At which biaxial strain in the (11-20) plane does the band gap of Al2GaAs3 (P3m1) reach 0.99 eV, within 0.02 eV? I answer this question with calculations using PBEsol+D3 in SIESTA 5.4.2. Calculations are available only at the following settings: 0, +0.8, +1.6 and +2.4 %.

I started the search at +0.8 %, where the value comes out as 1.12 eV.
That is too high, but from one point alone I cannot tell which direction lowers it. I therefore tried 0 % and obtained 1.24 eV.
On a linear estimate from the last two runs, the target lies at about +1.67 %. The next run was therefore at +1.6 %, which is as close as the settings allow, and it gives 0.98 eV.
That is close enough to 0.99 eV, and the search is complete.